### SrLaGaO4 (I4mm): mean nearest-neighbour distance against biaxial strain in the (100) plane

Target: mean nearest-neighbour distance of SrLaGaO4 (I4mm) at 2.1280 Å ± 0.0020 Å. Variable: biaxial strain in the (100) plane. Method PBE, program SIESTA 5.4.2. Runs are available only at -1.5, -1, -0.5 and 0 %.

At 0 %: 2.1329 Å. Value so far is too high. Since stretching a crystal usually moves its atoms apart, the next setting is -1 %, which gives 2.1166 Å.

Estimate by straight line: -0.30 %. Next run at -0.5 %: 2.1248 Å. Between -0.5 % and 0 %, which are neighbours among the available settings, the result passes 2.1280 Å, but neither run is within tolerance. Best available: -0.5 %, 2.1248 Å. Estimated crossing by linear interpolation: about -0.30 %.